Find the biaxial strain in the plane normal to [001] that brings the minimum direct gap of Na2PdH4 (I4/mmm) to 2.69 eV within 0.01 eV. Calculations use r2SCAN in the unnamed code. The runs are restricted to 0, +0.17, +0.7, +1.73 and +3.25 %, and no other settings are available.

We start at 0 % and obtain 2.65 eV. Since the first run was already at an end of the range and came out too low, all remaining settings lie on one side. +0.17 % is next and gives 2.66 eV.

A straight line through the two latest results meets the target near +0.68 %, so the next run is at +0.7 %: 2.68 eV. This falls within the tolerance, which ends the search.

The table below lists every run described above, in the order in which it was carried out.

| strain (%) | minimum direct gap (eV) |
|---|---|
| 0 | 2.65 |
| 0.17 | 2.66 |
| 0.7 | 2.68 |